Strain along [0001] under uniaxial stress needed for a chosen volume per atom in MnCo (WC type)

We looked for the strain along [0001] under uniaxial stress at which the volume per atom of MnCo (WC type) comes to 10.20 Å³, allowing a tolerance of 0.02 Å³. Each run used r2SCAN in VASP 6.6.1. Calculations are available only at the following settings: -3, -1.5, 0, +1.5 and +3 %.

A first calculation at 0 % yields 10.10 Å³.

The value so far is too low. Since stretching a crystal usually gives it more volume, the next setting to try is +1.5 %, which gives 10.19 Å³.

That meets the target within the tolerance, which ends the search after two runs.